The volume per atom of HfN (rock salt) as a function of biaxial strain in the (001) plane

At what biaxial strain in the (001) plane is the volume per atom of HfN (rock salt) equal to 11.924 Å³, within 0.060 Å³? We settle this with PBE calculations in GPAW. Calculations can be done at -3, -1.5, 0, +1.5 and +3 % and at no other settings.

Starting at 0 %, we obtain 11.765 Å³. We are too low at the moment. Recall that stretching a crystal usually gives it more volume. Following that, we try +3 % next, which gives 12.332 Å³. Drawing a straight line through the last two results, we expect the target at about +0.8 %. At +1.5 %, the nearest setting we can use, the result is 12.050 Å³. There is no setting that meets the target. It lies between the results for 0 % and +1.5 %, and neither is close enough. We keep +1.5 % as the closest, with 12.050 Å³, and note that a linear interpolation gives about +0.8 % for 11.924 Å³.